Calculations with PBE in VASP 6.6.1 locate the strain along [0001] under uniaxial stress that brings the density of TiNbAlC (P-3m1) to 5.13 g/cm³, within 0.01 g/cm³. Values exist only at 0, +1.2, +2.4 and +3.6 %, with no intermediate settings.

The first run, at 0 %, gives 5.20 g/cm³.

It is known that stretching a crystal usually lowers its density. As the value obtained so far is too high, +1.2 % is chosen next and yields 5.17 g/cm³.

A straight line through the last two runs reaches the target at about +2.8 %, and the nearest available setting, +2.4 %, gives 5.13 g/cm³.

The result matches the target of 5.13 g/cm³ within the tolerance, so the search ends after three runs.